### Finding the uniaxial strain along z that gives PtTe2 (P-3m1) a chosen pressure

For PtTe2 (P-3m1), what uniaxial strain along z gives a pressure of 0.8 GPa within 0.1 GPa? Calculations with PBE+D3(BJ), done in the unnamed plane-wave code, will tell us. Keep in mind that the search is limited to the settings -3, -2.5, -2, -1.5, -1, -0.5, +0.5, +1, +1.5, +2, +2.5 and +3 %, because runs can only be carried out at these.

Our first calculation is at -1 %. The result is 0.6 GPa. The result so far is too low. Since stretching a crystal lowers the pressure in it, the next setting should lie on the side that corrects this, so we ran -2 %, which gave 1.3 GPa. From a linear estimate based on the last two runs, about -1.29 % should reach the target. The closest setting available is -1.5 %, giving 0.9 GPa. The value is within the tolerance, which completes the search after three runs.